## Screening crystals of space group Fmm2 by volume per atom

Among 11 crystals of space group Fmm2, we look for one with a volume per atom of 14.6 Å³, to within 0.8 Å³. Candidates are calculated one after another with PBE in VASP. For each candidate, the mean atomic mass is already available:

| candidate | mean atomic mass (u) |
|---|---|
| Mg2C3 | 16.9 |
| Sn2Sb2Te | 121.7 |
| GeSb2Te4 | 118.1 |
| TaBiO | 135.3 |
| RbTlS | 107.3 |
| Al6W | 49.4 |
| Mg3CdS4 | 39.2 |
| Pb4Te3Se | 161.3 |
| SiC | 20.0 |
| Ga3O2 | 48.2 |
| BeCdO2 | 38.4 |

The choice is guided by earlier results for crystals of space group Fmm2: in these, a higher mean atomic mass mostly comes with a larger volume per atom. For Pb4Te3Se, the first candidate, the calculated volume per atom is 34.6 Å³. The last result is too high, so the next candidate has a lower mean atomic mass: Al6W, with 49.4 u. It gives 17.9 Å³. Fitting a straight line to the last two results gives a mean atomic mass of roughly 27.3 u. Of those left, SiC (20.0 u) is nearest, and its value is 16.2 Å³. Since the value exceeds the target, we move to a lower mean atomic mass and take Mg2C3, whose mean atomic mass is 16.9 u. The result is 11.1 Å³. The search ends without a match. From the results so far and the rule that guided the search, the wanted crystal should have a mean atomic mass between 16.9 u and 20.0 u, but none of the untried candidates falls in that interval. The closest result was that of SiC, at 16.2 Å³.